Mean nearest-neighbour distance of Na2BiSbO6 (R3) and the biaxial strain in the (0001) plane required for a given value

The mean nearest-neighbour distance of Na2BiSbO6 (R3) is to be brought to 2.1006 Å, within 0.0009 Å, by adjusting the biaxial strain in the (0001) plane. Each run is a PET-OMat-S calculation in UPET. The available runs are limited to the settings -1, -0.5, 0, +0.5 and +1 %.

At +1 %, the starting point, the result is 2.1179 Å.

The value so far is too high. Since stretching a crystal usually moves its atoms apart, the next setting is 0 %, which gives 2.1089 Å.

Drawing a straight line through the two latest results gives roughly -0.92 %. The run is made at -1 %, the nearest available, and returns 2.1004 Å.

That result lies within the tolerance, and the search is complete.